The aim is to find the number of layers that brings the band gap of MoS2 (R3m) to 1.725 eV within 0.007 eV. We calculate this with non-SCC DFTB+LJ in DFTB+ 25.1. The structures come from a prior relaxation with r2SCAN+D3(BJ). We compute this quantity only at 1, 2, 3 and 4 layers.

At 1 layer, the calculation yields 1.925 eV. Because the first run sits at an extreme setting and its value exceeds the target, every remaining candidate lies on one side. The next run uses 2 layers and yields 1.800 eV. Since the step points in the right direction but is too small, the next run is at 3 layers. It yields 1.742 eV. Moving further, to 4 layers, gives 1.725 eV, as the previous step went the right way but stopped short of the target. The result meets the tolerance, and no further runs are needed.